We want to find the pressure at which ZrHf2Se4S2 (Cm) has a lattice parameter c of 8.449 Å, to within 0.040 Å, using PET-MAD-S 1.6+D3(BJ) calculations in UPET. Calculations are available only at the following settings: 0, 2, 4 and 8 GPa.

We begin at 4 GPa and obtain 8.541 Å. With the result too high, we can rely on a simple physical fact: pressure usually shortens the lattice parameters. The setting that this suggests next is 8 GPa, and it gives 8.364 Å. The two neighbouring settings 4 GPa and 8 GPa bracket the target of 8.449 Å, and neither comes within the tolerance. The nearer result belongs to 8 GPa and equals 8.364 Å. Drawing a straight line between the two results suggests that the target would be reached at about 6.1 GPa.